Calculations with GFN1-xTB, carried out in tblite, are used to find the strain along [0001] under uniaxial stress that brings the volume per atom of WMoSe4 (P-6m2) to 19.09 Å³, within 0.02 Å³. Calculations are available only at the following settings: -2.25, -1.5, -0.75 and 0 %.

A first calculation at −0.75 % returns 19.22 Å³.

The value so far is too high. Since stretching a crystal usually gives it more volume, the next setting is −1.5 %, on the side this points to. It gives 19.09 Å³. The search is complete after two runs, since the result lies within the tolerance.